We looked for a maximum zone-centre phonon frequency without LO shift of 246.19 cm⁻¹, within 20.00 cm⁻¹, among 14 crystals of space group P3m1. One candidate at a time was calculated with PBEsol in VASP.

The table below lists the bulk modulus of each candidate, taken from earlier calculations.

| candidate | bulk modulus (GPa) |
|---|---|
| Ga6Sb3As2P | 60 |
| InAlSb2 | 48 |
| MgZn2TeS2 | 59 |
| GaIn5SbAs5 | 54 |
| VMoC | 261 |
| Mg2Cd2TeSe3 | 46 |
| AlGaIn4N6 | 149 |
| MgHgTe2 | 39 |
| MoSiC2 | 230 |
| MgCdSnS3 | 74 |
| MgZn5Te6 | 47 |
| CaLiGaAs2 | 51 |
| Cd2TeSe | 46 |
| NbWC | 283 |

In earlier results for crystals of space group P3m1, crystals whose bulk modulus is higher mostly have a higher maximum zone-centre phonon frequency without LO shift. We rely on this trend when selecting candidates. The first candidate was VMoC, with a maximum zone-centre phonon frequency without LO shift of 684.41 cm⁻¹. The value was too high. The next candidate, MgCdSnS3, has a lower bulk modulus of 74 GPa, and it gave 289.24 cm⁻¹. Drawing a straight line through the last two results gives a bulk modulus of about 54 GPa for the target. We chose GaIn5SbAs5, at 54 GPa, and obtained 241.97 cm⁻¹. It is therefore the crystal that was looked for. The search required three runs.